A target elastic constant C12 among crystals of two elements

Which of 15 crystals of two elements has an elastic constant C12 of 56.1 GPa, within 4.0 GPa? The elastic constant C12 is calculated for one candidate at a time with PBEsol+D3(BJ) in SIESTA.

The table lists the mean nearest-neighbour distance of each candidate, taken from earlier calculations.

```
candidate,structure,mean nearest-neighbour distance (Å)
NaBr,rock salt,2.906
GaN,wurtzite,1.943
CdTe,wurtzite,2.783
GeC,wurtzite,1.974
SrO,rock salt,2.545
MgO,rock salt,2.101
GaP,wurtzite,2.347
InAs,zinc blende,2.627
ZnTe,wurtzite,2.623
MgF2,fluorite,2.131
GeO2,rutile,1.898
InAs,Pa-3,2.626
InSb,zinc blende,2.806
SiC,P6_3mc,1.883
InSe,P-6m2,2.647
```

Earlier results for crystals of two elements show that those with a larger mean nearest-neighbour distance mostly have a lower elastic constant C12. This guides the choice.

The first candidate is CdTe, with an elastic constant C12 of 41.5 GPa. To raise the value, the next choice has a smaller mean nearest-neighbour distance: InSe, with 2.647 Å, giving 28.2 GPa. InSe goes against the rule of thumb, since its result lies further from the target. The mean nearest-neighbour distance alone does not decide the outcome. To raise the value, the next choice has a smaller mean nearest-neighbour distance: SrO, with 2.545 Å, giving 46.6 GPa. The result lies below the target. A crystal with a smaller mean nearest-neighbour distance comes next, GaP (2.347 Å), and gives 56.4 GPa. This crystal is the match, and the search concludes.